Using PBEsol in VASP, we searched for the strain along [110] under uniaxial stress giving a density of 8.77 g/cm³ for Fe2CoNi (I-4m2), to within 0.01 g/cm³. The search was limited to the settings for which runs were possible, namely -2.4, -1.2, 0, +1.2 and +2.4 %.

We started at 0 %, which gave 8.80 g/cm³. Because stretching a crystal usually lowers its density, and the value so far was too high, we moved to +2.4 %. It gave 8.73 g/cm³. A linear estimate from the last two runs put the target near +1.0 %, so we ran at +1.2 %, the closest setting available. It gave 8.76 g/cm³. At +1.2 %, with 8.76 g/cm³, the target of 8.77 g/cm³ was met. The search took three runs.